## How the biaxial strain in the (11-20) plane can be chosen to give NbMoSiC (R3m) a required volume per atom

Our question concerns NbMoSiC (R3m): for which biaxial strain in the (11-20) plane is its volume per atom equal to 13.26 Å³, within a tolerance of 0.02 Å³? We answer it by calculation, using GPAW with r2SCAN. In the present case, a calculation can be run at -3.6, -2.4, -1.2 and 0 % only.

We begin at 0 % and obtain 13.60 Å³. The current value is too high. From physics we expect the following: stretching a crystal usually gives it more volume. Following this, we continue with −2.4 % and obtain 13.36 Å³.

If we draw a straight line through the last two runs, it meets the target at roughly −3.4 %. We therefore take the nearest available setting, −3.6 %, and obtain 13.25 Å³. With this result the target is met within the tolerance. In total the search required three runs.